Finding the pressure that gives KI (rock salt) a chosen mean nearest-neighbour distance

Let's find the pressure at which the mean nearest-neighbour distance of KI (rock salt) hits 3.3536 Å, within 0.0100 Å. We use GPAW 26.7.0 with MS2 for each run. The list of possible settings is short: 0, 1, 2, 3 and 4 GPa. Nothing outside that list can be run.

At 0 GPa, our first calculation comes out at 3.5425 Å. The value so far is too high. We know that pressure usually brings the atoms closer together, so the next setting should be on the side this points to. That is 1 GPa, and it gives 3.4633 Å.

The linear estimate from the last two runs is about 2.4 GPa. We take 2 GPa, the nearest setting we have, which gives 3.4040 Å. If we draw a straight line through the last two points, it hits the target near 2.8 GPa. So we run at 3 GPa, the closest available setting, and get 3.3564 Å. That falls within the tolerance, so we are done.

To keep track, this is the full list of runs, in the order they were done.

```
pressure (GPa)  mean nearest-neighbour distance (Å)
0                                            3.5425
1                                            3.4633
2                                            3.4040
3                                            3.3564
```